## Dependence of the density of SrZrSe3 (P6_3/mmc) on pressure

For SrZrSe3 (P6_3/mmc), the pressure was sought at which the density equals 4.970 g/cm³ to within 0.010 g/cm³, using VASP 6.6.1 with r2SCAN. The runs are restricted to the settings 0, 0.5, 1, 1.5 and 2 GPa.

The search was started at 0 GPa, where a value of 4.945 g/cm³ was obtained. As the result is too low and pressure raises the density, the search was moved accordingly. With 1 GPa, 5.061 g/cm³ was obtained. As the results at 0 GPa and 1 GPa fall on either side of the target, 0.5 GPa was calculated next and gave 5.004 g/cm³. Between 0 GPa and 0.5 GPa, two adjacent settings, the target of 4.970 g/cm³ is crossed, but neither result is close enough to it. The nearest value is 4.945 g/cm³, for 0 GPa. By linear interpolation, the target would be reached at about 0.21 GPa.